**A target minimum direct gap among crystals of space group P3_221**

Here we search among 9 crystals of space group P3_221 for one with a minimum direct gap of 1.06 eV, within 0.20 eV. Each candidate is calculated in turn with HSE06 in VASP. The geometries were not relaxed in this step, but earlier with PBE. The mean atomic mass needs no new calculation. The values for all candidates are these:

| candidate | mean atomic mass (u) |
|---|---|
| SiO2 | 20.0 |
| AlBiO4 | 50.0 |
| CdSe | 95.7 |
| Se | 79.0 |
| SnO2 | 50.2 |
| AlNO4 | 17.5 |
| AlAsO4 | 27.7 |
| AlSbO4 | 35.5 |
| AlPO4 | 20.3 |

For crystals of space group P3_221, earlier results suggest that the minimum direct gap is mostly smaller where the mean atomic mass is higher. We let this guide the search. We start with SiO2, which gives 7.86 eV. The value is too high. CdSe has a higher mean atomic mass, namely 95.7 u, so it comes next, giving 1.07 eV. The value agrees with the target within the tolerance, and the search is complete after two runs.